Share of W replaced by Mo at which ReW3 (Pm-3n) attains the wanted density

For ReW3 (Pm-3n), the share of W replaced by Mo giving a density of 17.55 g/cm³ within 0.30 g/cm³ is located with PBEsol calculations in Quantum ESPRESSO 7.5. Results can be obtained at 0, 33.3, 83.3 and 100 % and at no intermediate or additional settings.

A first run is made at 0 %, giving 19.69 g/cm³. With the end of the range already tried and found too high, the remaining settings all lay on one side. Of these, 33.3 % was chosen next. It gave 17.45 g/cm³.

This is within the tolerance, and the search ends. From interpolation between the runs, about 31.8 % would give exactly 17.55 g/cm³.